Out of 12 crystals of four elements, which one comes to a band gap of 3.0 eV, within 0.2 eV? We check the candidates one after another with HSE06 in VASP. These calculations start from structures that had already been relaxed with another method, PBEsol.

Each candidate's mean atomic mass is known in advance, as the table shows:

\begin{tabular}{lrr}
\hline
candidate & structure & mean atomic mass (u) \\
\hline
BaMnAsF & P4/nmm & 71.5 \\
ZnCdHgTe3 & Imm2 & 126.9 \\
SnPb2TeS2 & C2/m & 120.8 \\
AlGaCu2O4 & C2/m & 36.0 \\
Si3GeSn2Sb8 & Pm & 97.7 \\
Mg2HfGeO6 & Cm & 39.6 \\
ScAl2InO6 & P-3m1 & 31.0 \\
SrTiAl2O6 & R32 & 28.5 \\
HfSn3Se2S6 & C2 & 73.7 \\
CaGeBH & P3m1 & 31.1 \\
CuAg2SbSe4 & Amm2 & 89.6 \\
ScAl2GaN4 & R3m & 28.1 \\
\hline
\end{tabular}

Previous results give us a rule of thumb for crystals of four elements. When their mean atomic mass is higher, their band gap is mostly smaller, and this guides the choice.

The first candidate is CuAg2SbSe4, with a band gap of 0.0 eV.

The result is below the target, so we turn to a crystal with a lower mean atomic mass, namely SrTiAl2O6 (28.5 u), which gives 3.1 eV.

This crystal fits the target of 3.0 eV, and the search ends here.